## Which value of the pressure gives Ta3WC4 (R-3m) the required mean nearest-neighbour distance

In this exercise we ask at which pressure the mean nearest-neighbour distance of Ta3WC4 (R-3m) reaches 2.1653 Å, within 0.0020 Å. We answer it with PBEsol calculations in Quantum ESPRESSO 7.5. The available settings are limited to 0, 5, 10 and 20 GPa.

As a starting point we take 10 GPa, which gives 2.1812 Å. The value so far is too high. Since pressure usually brings the atoms closer together, the next setting should be 20 GPa. It gives 2.1640 Å.

We are within the tolerance now, and the search stops. An interpolation between the runs shows that exactly 2.1653 Å would come at about 19.24 GPa.